The aim is to find the share of Nb replaced by V at which TaNbN (Cm) has a lattice parameter c of 4.744 Å, within 0.010 Å. Method: PBEsol in VASP 6.6.1. The available settings are 0, 33.3, 66.7 and 100 %, and no others can be run.

The search starts at 0 %, with a result of 4.932 Å. Starting at the extreme setting left a value that is too high. Every remaining setting lies on one side. The next run uses 33.3 % and gives 4.873 Å. The step helped but not enough. Going further, to 100 %, gives 4.739 Å. The result lies within the tolerance, so no further run is needed. Between the runs, the target of 4.744 Å lies at about 97.5 %.